Among 13 crystals that contain phosphorus, which one reaches a shear modulus of 117 GPa, within 1 GPa? Candidates are calculated one by one with PET-OMat-S in UPET. From earlier calculations, the volume per atom of each candidate is already known:

```
candidate      structure  volume per atom (Å³)
AlGa3In2P6            Cm                22.610
Al5SbAs3P            R3m                24.211
Al3In3Sb2AsP3       P31m                26.906
K8ZnHgAs2P2           Pm                37.096
Al5Sb2As2P            Cm                25.404
GaIn3Sb2AsP           Pm                30.466
In3AsP2             Pmm2                27.476
TaP               I4_1md                15.930
In6AsP5             P3m1                26.965
In5As3P2            Imm2                28.327
Ga5AsP3N            Imm2                19.281
AlGa3SbAsP2           Pm                23.590
Na2TaNbP4           C2/m                19.461
```

Among crystals that contain phosphorus, a larger volume per atom mostly goes with a lower shear modulus, at least in earlier results. That is a useful guide here. First up is Al5Sb2As2P, which gives 36 GPa. The value falls short, so the choice falls on TaP, which has a smaller volume per atom of 15.930 Å³. It gives 117 GPa. This crystal matches 117 GPa within tolerance, which ends the search.